Search for a target formation energy among crystals of space group P4_2/mmc

The aim is to find, among 11 crystals of space group P4_2/mmc, one with a formation energy of -0.413 eV/atom to within 0.010 eV/atom. Candidates are calculated one after another using r2SCAN in GPAW.

Earlier calculations give the mean nearest-neighbour distance of each candidate, as listed below.

```
candidate	mean nearest-neighbour distance (Å)
MnPtSn	2.709
SnS	2.681
MnPtSb	2.720
PtS	2.321
MnPtBi	2.794
MnPtGe	2.597
PdS	2.332
ZrH	2.043
TlAuPd2	2.837
InAuPd2	2.784
PbS	2.825
```

Guided by earlier results for crystals of space group P4_2/mmc, in which a larger mean nearest-neighbour distance mostly came with a higher formation energy, the search picks its candidates accordingly. The first candidate is MnPtBi, with a calculated formation energy of -0.238 eV/atom. Because the last result is too high, PdS is chosen next for its smaller mean nearest-neighbour distance, 2.332 Å. It yields -0.470 eV/atom. A larger mean nearest-neighbour distance is needed after this low result, and MnPtGe, at 2.597 Å, is calculated next, giving -0.417 eV/atom. This crystal is therefore the one sought, and the search ends.